Matching a chosen estimated Vickers hardness within crystals that contain gallium

Runs with PBEsol in Quantum ESPRESSO are made on 10 crystals that contain gallium, one candidate at a time, to find one with an estimated Vickers hardness of 13 GPa to within 1 GPa.

The volume per atom of each candidate is known from earlier calculations:

| candidate | structure | volume per atom (Å³) |
|---|---|---|
| GaAlN2 | R3m | 10.946 |
| AlGa2AsP2 | P3m1 | 21.023 |
| GaBAs2 | R3m | 17.991 |
| Al2GaSb3 | P3m1 | 28.899 |
| Ga3SbAs2 | I-4m2 | 24.569 |
| Al2GaAs2N | I-4m2 | 17.637 |
| Ga4SbAs2P | R3m | 23.415 |
| GaIn3As4 | P-43m | 26.772 |
| GaB2PN2 | P3m1 | 9.681 |
| GaN | P4_2/mnm | 11.918 |

The choice is steered by earlier results for crystals that contain gallium, in which volume per atom and estimated Vickers hardness mostly move in opposite directions, a larger volume per atom going with a lower estimated Vickers hardness.

The calculation for AlGa2AsP2, the first candidate, gives 7 GPa. The value falls short, so we pick GaN, with a smaller volume per atom of 11.918 Å³. Result: 13 GPa. This is the crystal we were looking for, so the search stops here.